### Setting the biaxial strain in the (001) plane so that NiCu (P4/mmm) has the required Fermi velocity

We seek the biaxial strain in the (001) plane at which NiCu (P4/mmm) has a Fermi velocity of 3.27 ×10⁵ m/s (tolerance 0.01 ×10⁵ m/s). The Fermi velocity is calculated with LDA, using CP2K. We may carry out runs at -2.4, -1.6, -0.8 and 0 % and at no intermediate or additional settings.

The first run, at 0 %, gives 3.08 ×10⁵ m/s.

Since the first run was already at an end of the range and came out too low, all remaining settings lie on one side. −1.6 % is next and gives 3.22 ×10⁵ m/s.

Linearly, the target would lie at about −2.17 %. The closest setting available is −2.4 %. It gives 3.27 ×10⁵ m/s.

That lies within the tolerance, and the search is complete after three runs.